Which share of Ga replaced by Al gives GaP (zinc blende) the required Debye temperature

We search for the share of Ga replaced by Al that brings the Debye temperature of GaP (zinc blende) to 421 K within 6 K, using PET-OMAD-S in UPET. We can run calculations only at 0, 25, 50, 75 and 100 %.

A first calculation at 0 % returns 401 K. The search opens at the extreme end of the range, and the result there is too low. That leaves settings on one side only. We run 25 % next and obtain 421 K. That meets the target of 421 K within the tolerance, and the search stops.